**The biaxial strain in the (0001) plane needed for a given mean nearest-neighbour distance of SnSb2Te4 (R-3m)**

For SnSb2Te4 (R-3m), the question is which biaxial strain in the (0001) plane gives a mean nearest-neighbour distance of 3.0861 Å, with a tolerance of 0.0030 Å. The runs use r2SCAN+rVV10 in VASP. Calculations are available only at -2.4, -1.2, 0, +1.2 and +2.4 %.

The calculation at 0 %, the first in the series, gives 3.0595 Å. So far the value is too low. It is known that stretching a crystal usually moves its atoms apart, and this points to +1.2 % as the next setting. The calculation there gives 3.0725 Å. Drawing a straight line through the last two results puts the target near +2.5 %. The run is made at +2.4 %, the nearest available setting, and gives 3.0859 Å. This meets the target of 3.0861 Å within the tolerance, which ends the search.